**Screening lithium vacancies for a given defect formation energy**

Here we search 10 lithium vacancies for a defect formation energy of 5.508 eV, allowing 0.200 eV. The calculations use r2SCAN in VASP 6.6.1 and treat one candidate at a time.

For reference, we list the outward shift of the neighbours of each candidate. These values come from earlier calculations.

| candidate | crystal structure | defect | mean outward shift of neighbours (Å) |
|---|---|---|---|
| LiInAg2 | Heusler | Li vacancy, cell of 31 atoms | −0.045 |
| LiHg | CsCl type | Li vacancy, cell of 31 atoms | −0.076 |
| LiPd7 | Fm-3m | Li vacancy, cell of 31 atoms | −0.022 |
| LiF | rock salt | Li vacancy, cell of 31 atoms | 0.080 |
| LiMgSb | half-Heusler | Li vacancy, cell of 23 atoms | −0.225 |
| Li2CdPd | Heusler | Li vacancy, cell of 31 atoms | −0.198 |
| LiGaSiO4 | C2/m | Li vacancy, cell of 27 atoms | 0.055 |
| LiInTe2 | I-42d | Li vacancy, cell of 31 atoms | −0.141 |
| LiHO | – | Li vacancy, sheet, cell of 23 atoms | 0.184 |
| Li2Si | R-3m | Li vacancy (13-fold site), cell of 23 atoms | −0.041 |

For lithium vacancies, earlier results suggest a simple trend: the outward shift of the neighbours and the defect formation energy tend to rise together, so a larger outward shift of the neighbours mostly means a higher defect formation energy. We let this trend guide the search.

The first candidate is the Li vacancy in LiInTe2, and its defect formation energy comes out as 2.971 eV.

That lies below the target, so we look for a larger outward shift of the neighbours. The choice is the Li vacancy in LiPd7, whose outward shift of the neighbours is −0.022 Å, and the result is 0.929 eV.

Against our rule of thumb, the Li vacancy in LiPd7 takes us away from the target. Other factors besides the outward shift of the neighbours must matter, and we proceed with the search. Since the value is too low, the next candidate should have a larger outward shift of the neighbours. We take the Li vacancy in LiHO, with 0.184 Å, which gives 5.530 eV.

This crystal is the one we were looking for, so the search ends here.